Goal: find the strain along [0001] under uniaxial stress that brings the density of La (P6_3/mmc) to 6.15 g/cm³ within 0.01 g/cm³, using r2SCAN calculations in the unnamed plane-wave code. The settings open to me are 0, +1, +2 and +3 %. Nothing in between can be run.

My first setting was +3 %, which gives 6.06 g/cm³. It is known that stretching a crystal usually lowers its density. The value I have is too low, so I stepped to +2 % on the appropriate side and obtained 6.10 g/cm³. A straight line through the last two runs reaches the target at about +0.7 %. The nearest available setting is +1 %, which gives 6.15 g/cm³. This is close enough to the target of 6.15 g/cm³, and the search ends after three runs.